The search covered 8 fluorine-doped crystals that contain nitrogen, and the aim was a gap between filled and empty levels of 1.94 eV, within 0.08 eV. The gap between filled and empty levels was obtained for each candidate in turn with PBEsol in the unnamed plane-wave code. The distance to the site's neighbours of each candidate was known from earlier calculations and is listed in the following table.

\begin{tabular}{lrrr}
\hline
candidate & crystal structure & defect & mean distance to neighbours (Å) \\
\hline
GeN2 & Pa-3 & F-doped, cell of 24 atoms & 2.03 \\
GaN & zinc blende & F-doped, cell of 32 atoms & 2.23 \\
CuPN2 & I-42d & F-doped, cell of 32 atoms & 1.93 \\
InN & wurtzite & F-doped, cell of 36 atoms & 2.36 \\
Hf3N4 & I-43d & F-doped, cell of 28 atoms & 2.51 \\
BN & wurtzite & F-doped, cell of 72 atoms & 1.83 \\
ZnGeN2 & Pna2\_1 & F-doped, cell of 32 atoms & 2.21 \\
MgSiN2 & Pna2\_1 & F-doped, cell of 32 atoms & 1.90 \\
\hline
\end{tabular}

The selection was guided by earlier results for fluorine-doped crystals that contain nitrogen, in which the gap between filled and empty levels was mostly smaller where the distance to the site's neighbours was larger.

For F-doped GaN, the first candidate, the gap between filled and empty levels was 0.98 eV.

As the value was below the target, F-doped GeN2 was calculated next, having a smaller distance to the site's neighbours, 2.03 Å. It gave 1.99 eV.

This crystal matched the target, and the search was complete after two runs.